This section finds the number of layers at which the band gap of HfSeS (P3m1) comes to 0.654 eV, within 0.008 eV, using calculations with rVV10 in Quantum ESPRESSO. Before these calculations, the structures were relaxed with a different method, PBE+D3(BJ). Calculations are available only at 1, 2, 3 and 4 layers.

The calculation at 1 layer, the first in the series, gives 0.781 eV. The search began at the end of the range of settings, where the result came out too high. This leaves settings on one side only. With 2 layers the calculation gives 0.693 eV. The value came closer but not close enough, so the search continues further, at 3 layers. It gives 0.652 eV. The target is reached within the tolerance, and the search finishes here.